The thickness of a film with (100) faces that gives MgSnO2 (P4/nmm) a chosen mean nearest-neighbour distance

At which thickness of a film with (100) faces does the mean nearest-neighbour distance of MgSnO2 (P4/nmm) come to 2.0218 Å, within 0.0020 Å? Calculations with PBE in VASP answer this. Only the settings 4.7, 6.2, 7.8 and 9.3 Å are available for this search.

The initial setting is 7.8 Å, and the result is 2.0267 Å. Too high so far. Since one run cannot show the direction, the search tries 4.7 Å next, which gives 2.0120 Å. The target lies between the results at 4.7 Å and 7.8 Å, so the next run uses 6.2 Å, which lies between them. It gives 2.0224 Å. This meets the target of 2.0218 Å within the tolerance, so no further run follows.